The aim is a mean nearest-neighbour distance of 2.5836 Å for TiSe (NiAs type), within 0.0020 Å, by changing the biaxial strain in the (0001) plane. Each setting was calculated with r2SCAN+rVV10, using the unnamed code. One thing to be aware of is that the setting cannot be varied freely. Runs are possible at -2.4, -1.2, 0, +1.2 and +2.4 % and at no other values.

At 0 %, the starting point, the result is 2.5912 Å.

The current result is too high, and stretching a crystal usually moves its atoms apart. Putting those two together, the next setting to try was -1.2 %. It gave 2.5828 Å.

This result is within the tolerance, which ends the search.

Exactly 2.5836 Å would lie at about -1.09 %, judging by interpolation between the runs.